Which of the crystals of two elements has the wanted density of states near the Fermi level?

We look for a crystal with a density of states near the Fermi level of 0.435 states/eV per atom, within 0.030 states/eV per atom. There are 11 crystals of two elements to choose from. Each candidate is calculated on its own, with PW91 in FLEUR. Structure relaxation was a separate step. It used another method, r2SCAN.

The table below lists the known mean atomic mass of each candidate.

| candidate | structure | mean atomic mass (u) |
|---|---|---|
| TiGe2 | I4/mmm | 64 |
| WN | rock salt | 99 |
| Li3Ga2 | R-3m | 32 |
| WN | wurtzite | 99 |
| SrGa2 | P6/mmm | 76 |
| AlB2 | P6/mmm | 16 |
| LaZn2 | Imma | 90 |
| SrGe2 | P6/mmm | 78 |
| Li3Zn2 | R-3m | 30 |
| NbN | wurtzite | 53 |
| InSn3 | Fm-3m | 118 |

We use a trend from earlier results. In crystals of two elements, a higher mean atomic mass usually comes with a higher density of states near the Fermi level. For InSn3, the first candidate, the density of states near the Fermi level is 0.573 states/eV per atom. Too high. We move to a lower mean atomic mass and choose WN (wurtzite), whose mean atomic mass is 99 u. The result is 0.686 states/eV per atom. The result for WN (wurtzite) moved away from the target. This goes against the rule of thumb. So the mean atomic mass is not all that counts. We continue the search. To bring the value down, the next choice has a lower mean atomic mass: SrGa2, with 76 u, giving 0.437 states/eV per atom. So this crystal is the one we wanted. We stop.